Adjusting pressure to reach a target volume per atom for Ga3PN2 (P6_3mc)

Search over pressure for Ga3PN2 (P6_3mc): the volume per atom should come to 13.810 Å³ within 0.030 Å³. Calculations: PBEsol, VASP. Runs are limited to 0, 1.5, 3 and 6 GPa.

First run at 0 GPa: 13.985 Å³.
Current value: too high. It is known that pressure lowers the volume per atom. This points to 3 GPa as the next setting, and it gives 13.682 Å³.
Drawing a straight line through the last two results gives about 1.7 GPa. 1.5 GPa is the nearest setting and yields 13.830 Å³.
This is within the tolerance, so the search ends.